## Finding the biaxial strain in the (0001) plane at which Co5NiPd2 (P3m1) has the required in-plane stress

For Co5NiPd2 (P3m1), the biaxial strain in the (0001) plane that gives an in-plane stress of −9.3 GPa, within 2.0 GPa, is sought here with LDA in VASP. The accessible settings are limited to -3, -1.5, +1.5 and +3 %, and no intermediate values can be run.

The first run, at +3 %, gives 12.1 GPa. It is known that more stretching needs more tensile stress. With the current value too high, the search moves to +1.5 %, and the run returns 6.7 GPa. Next, a linear estimate through the last two runs gives about −2.9 %, so the run is made at −3 %, the nearest available. It gives −18.0 GPa. From a linear estimate through the last two runs, the target lies near −1.4 %. The run at −1.5 %, the closest available, gives −8.2 GPa. The target of −9.3 GPa is met at −1.5 %, with −8.2 GPa, after four runs.